For Y2Al8Co (P4/mmm), the pressure is changed until the volume per atom is 16.2 Å³, within 0.1 Å³. All runs are done with rSCAN in VASP. Only the values 0, 5, 10 and 15 GPa can be sampled in the calculations.

At 0 GPa, the first run gives 17.8 Å³.

The value is too high at this point. We moved to 10 GPa, since pressure lowers the volume per atom. The new value is 16.2 Å³.

This value is close enough to the target. The search is complete after two runs.